Goal for Sn4Se3S5 (single layer): find the biaxial strain in its plane that gives a band gap of 1.12 eV, to within 0.01 eV. Runs are done in PySCF 2.15.1 at the PBEsol+D3 level. Relaxation of the structures was done separately, with PBEsol, before the runs listed here. The available settings are 0, +1.2, +2.4 and +4.8 %, and no others can be run.

Starting at 0 %, the calculation gives 0.90 eV. With the first run at the end of the range and the result too low, the search can only go one way. +1.2 % comes next and gives 0.96 eV. The last two runs, joined by a straight line, put the target near +4.4 %. Next is +4.8 %, the nearest available, with 1.12 eV. This meets the target of 1.12 eV. Search ends.